I sought the biaxial strain in the (110) plane at which the volume per atom of SrCaTa2O6 (I-42m) reaches 13.19 Å³ within 0.04 Å³, using PBEsol calculations in the unnamed code. Calculations can be carried out only at the following settings: -1.5, 0, +1.5 and +3 %.

The first run, at -1.5 %, gave 12.30 Å³. The value obtained so far was too low. Since stretching a crystal usually gives it more volume, I chose 0 % as the next setting, which gave 12.59 Å³. From a linear estimate through the last two points, the target should lie at roughly +3.1 %. I chose +3 % as the nearest available setting, which gave 13.20 Å³. This lies within the tolerance around the target of 13.19 Å³, so I ended the search after three runs.